The aim here is to find the biaxial strain in the (11-20) plane at which the Fermi velocity of HfMoN2 (P-6m2) reaches 2.72 ×10⁵ m/s, within 0.01 ×10⁵ m/s. The calculations use PBEsol in GPAW. Calculations were possible only at 0, +0.5, +1 and +1.5 %.

We start at 0 %, which gives 2.83 ×10⁵ m/s. Our first run used the outermost setting there is, and the value it gave is too high. That leaves just one side to explore, so we move on to +1 %, which yields 2.72 ×10⁵ m/s. With this result inside the tolerance, we can stop the search.